## Finding a given longitudinal speed of sound among crystals that contain gallium

Task: find which of 11 crystals that contain gallium has a longitudinal speed of sound of 4.60 km/s, within 0.10 km/s. Longitudinal speed of sound calculated one candidate at a time with PBEsol in VASP 6.6.1.

Earlier calculations give the following mean nearest-neighbour distance for the candidates.

| candidate | structure | mean nearest-neighbour distance (Å) |
|---|---|---|
| Ga5Sb2As2P | R3m | 2.4641 |
| Sc2GaIn3N6 | C2/m | 2.2154 |
| Ga2SbP | P3m1 | 2.4343 |
| AlGaIn2P4 | P3m1 | 2.4087 |
| Sr2TaGaO6 | Fm-3m | 2.1336 |
| AlGaIn2Sb4 | I-4 | 2.6976 |
| Ga3InP4 | P-4m2 | 2.3840 |
| Al2GaCd3As3Se3 | Cm | 2.4846 |
| Ga4CoIr3 | Im-3m | 2.5880 |
| Al2GaInSb4 | R3m | 2.6784 |
| GaRh | P2_13 | 2.5058 |

Previous results for crystals that contain gallium: larger mean nearest-neighbour distance, mostly lower longitudinal speed of sound. Used to order the candidates. First candidate: AlGaIn2Sb4. Longitudinal speed of sound: 3.90 km/s. To bring the result up, GaRh is calculated next, with a smaller mean nearest-neighbour distance of 2.5058 Å. It gives 5.35 km/s. Linear estimate: mean nearest-neighbour distance about 2.6050 Å. Closest remaining candidate Ga4CoIr3 (2.5880 Å): 4.62 km/s. That meets the target of 4.60 km/s, so this crystal is the one looked for. Stopped after three runs.